Searching among crystals that contain iron for a given shear modulus

Among 13 crystals that contain iron, we seek one whose shear modulus is 64.6 GPa, to within 1.0 GPa. Each candidate is calculated in turn with MEAM, using LAMMPS.

Earlier calculations provide the volume per atom for every candidate. These values are collected below.

```
candidate	structure	volume per atom (Å³)
Fe7Ni2	P-31m	11.668
MnFeCoNi2	Pc	11.442
MnFe3Ni8	C2/m	11.347
Fe4CoNi	Amm2	11.629
Mn2FeCo	P4/mmm	11.683
Fe3CoNi8	C2/m	11.237
FeCoNi2	Cmmm	11.266
MnFeCoNi5	P4/mmm	11.287
MnFe2	CdI2 type	11.913
Mn2FeNi5	Pmmm	11.444
Fe2CoNi	P-6m2	11.436
Fe3Co2Ni	P-3m1	11.639
MnFeNi	I4mm	11.774
```

Among crystals that contain iron, a larger volume per atom has mostly gone together with a lower shear modulus in earlier results. We use this tendency to choose among the candidates. Starting with MnFeNi, we obtain 54.0 GPa. Since the value is too low, the next candidate should have a smaller volume per atom. We choose Fe4CoNi (11.629 Å³), which gives 66.4 GPa. The last two results suggest, on a straight line, a volume per atom of about 11.650 Å³. We therefore calculate Fe3Co2Ni, whose volume per atom of 11.639 Å³ is the closest remaining, and obtain 64.7 GPa. This meets the requirement, and the search is complete after three runs.